At which pressure does VCl3 (R-3) attain a lattice parameter c of 16.00 Å within 0.06 Å? I address this question with PBE+D3(BJ) in VASP. For this question I was limited to 0, 2, 4 and 6 GPa.

I begin at 0 GPa, where I find 17.27 Å. At this point my result was too high. It is known that pressure usually shortens the lattice parameters, so the next setting I chose was 2 GPa, and it yielded 16.60 Å. From a linear estimate based on the last two runs, I expect the target near 3.8 GPa. I run the closest available setting, 4 GPa, and obtain 16.23 Å. A linear estimate from the last two points gives about 5.2 GPa. I therefore run at 6 GPa, the nearest available setting, and get 15.98 Å. This matches the target of 16.00 Å within the tolerance, so I stopped the search after four runs.